## Searching crystals of space group Cm for a target effective electron mass

The aim was to find, among 10 crystals of space group Cm, a crystal with an effective electron mass of 0.820 mₑ within 0.030 mₑ. Calculations used PBEsol in VASP 6.6.1, one candidate after another. For each candidate, the minimum direct gap is known from earlier calculations, as shown in the following table.

```
candidate,minimum direct gap (eV)
Zn2Cd2Te3S,0.480
Ga3B3AsN5,0.567
Na2HgSnSe3S,0.630
Cd10Se9S,0.503
Sc4AsN3,1.392
KLiMoO4,4.068
Mg6Cd2SeS7,2.231
YScC3N6,2.233
Y2Sc2GaN5,1.083
ZnSiO3,1.033
```

We guided the choice by a trend seen in earlier results for crystals of space group Cm. Those with a larger minimum direct gap mostly show a larger effective electron mass.

The first candidate is Na2HgSnSe3S. Its effective electron mass is 0.127 mₑ. The value is too low. The next candidate, Sc4AsN3, has a larger minimum direct gap of 1.392 eV and gives 0.833 mₑ. It is therefore the crystal we were looking for. The search took two runs.